The question here is which of 12 crystals that contain titanium has a transverse speed of sound of 3.205 km/s to within 0.070 km/s. We calculate the transverse speed of sound candidate by candidate with PET-OMat-S, using UPET. The volume per atom of each candidate is known from earlier calculations and is listed below.

\begin{tabular}{lrr}
\hline
candidate & structure & volume per atom (Å³) \\
\hline
ZrTi2Mo2N5 & C2/m & 10.39 \\
TiNb3Co8 & P3m1 & 12.55 \\
ZrTi2TaSi6Ge2 & C2 & 15.42 \\
HfTiNbN3 & I4mm & 10.92 \\
Zr2TiPdSi4 & Pm & 16.33 \\
Ti2NbCN2 & P3m1 & 10.29 \\
TiTaSiGe & Pm & 15.78 \\
TiAlPt2 & P4/mmm & 15.06 \\
Ti3AlCoNiRh2 & Amm2 & 13.98 \\
TiNiSi & P-62m & 13.17 \\
TiNb3N4 & R-3m & 10.68 \\
TiWSnTe6 & Cm & 29.15 \\
\hline
\end{tabular}

We are guided by earlier results for crystals that contain titanium, in which a larger volume per atom mostly came with a lower transverse speed of sound.

1. We begin with ZrTi2Mo2N5, whose transverse speed of sound comes out at 3.564 km/s.
2. Since the value is too high, the next candidate should have a larger volume per atom. We chose TiNb3Co8, with 12.55 Å³, and found 3.215 km/s.

This is within the tolerance of the target value, so this crystal is the one we were looking for, found after two runs.